Using VASP 6.6.1 with G0W0@PBE, candidates from 13 crystals that contain silicon are calculated one by one until one has a band gap of 1.338 eV within 0.200 eV. Geometries come from an earlier relaxation with PBEsol.

Already known for every candidate is its mean atomic mass, given here.

| candidate | structure | mean atomic mass (u) |
|---|---|---|
| Si2PbC3 | I-4m2 | 49.90 |
| SiC3 | P3m1 | 16.03 |
| SiGe3 | Pmn2_1 | 61.49 |
| SiPbC2 | P6_3mc | 64.83 |
| ZrHfSiGeO8 | Pm | 41.54 |
| Si3SnO8 | C2/m | 27.58 |
| SiC3 | P-4m2 | 16.03 |
| YScSi2O7 | C2 | 27.46 |
| SrSiGePbO6 | Pmmm | 49.15 |
| Si5Ge3 | P-43m | 44.79 |
| SiSn3O8 | R-3 | 42.68 |
| SiGe | R3m | 50.36 |
| Zr3SiO8 | C2/m | 35.81 |

Earlier results for crystals that contain silicon show that those with a higher mean atomic mass mostly have a smaller band gap. This guides the choice.

First up: SiC3 (P-4m2), with a band gap of 2.128 eV. That is too high, so a crystal with a higher mean atomic mass is next: YScSi2O7, whose mean atomic mass is 27.46 u. It gives 7.628 eV. The result for YScSi2O7 moved away from the target, against the rule of thumb, so mean atomic mass is not all that counts. The search goes on. With the value too high, SiPbC2 is tried next for its higher mean atomic mass of 64.83 u. Result: 1.335 eV. The search ends here, after three runs: this crystal meets the target, 1.338 eV.